**Progress report: biaxial strain in the (110) plane and the density of Cu3AsSe4 (I-42m)**

The question for Cu3AsSe4 (I-42m) is at which biaxial strain in the (110) plane its density reaches 5.51 g/cm³, within 0.01 g/cm³. I am answering it with r2SCAN calculations in GPAW 26.7.0. For this question I am limited to the settings 0, +0.5, +1 and +1.5 %, and I cannot place runs between them.

I started at +0.5 %, which gives 5.58 g/cm³. The value so far was too high. Since stretching a crystal usually lowers its density, I moved to +1 %, on the side this points to, and obtained 5.55 g/cm³. A straight line through the last two runs reaches the target at about +1.67 %. The nearest available setting is +1.5 %, which gives 5.51 g/cm³. This is within the tolerance, so I stopped the search after three runs.

The following table gathers the runs discussed above, listed in the sequence in which I performed them.

```
strain (%)  density (g/cm³)
0.5                    5.58
1                      5.55
1.5                    5.51
```